Using SevenNet-0 in SevenNet 0.13.0, we looked for the share of Mg replaced by Cd at which the longitudinal speed of sound of MgZnO2 (P3m1) equals 4.876 km/s to within 0.090 km/s. Runs are only possible at the following settings: 0, 33.3, 66.7 and 100 %.

The first run, at 66.7 %, gives 5.316 km/s. Since the value is too high and one point alone gives no direction, we try 0 % next, which yields 6.667 km/s. The linear estimate from the last two runs is about 88 %. The closest setting we can use is 100 %, which yields 4.852 km/s. That is close enough to the target of 4.876 km/s, and no further runs are needed.

Here is the full list of runs from this page, kept in the order we ran them.

| share replaced (%) | longitudinal speed of sound (km/s) |
|---|---|
| 66.7 | 5.316 |
| 0 | 6.667 |
| 100 | 4.852 |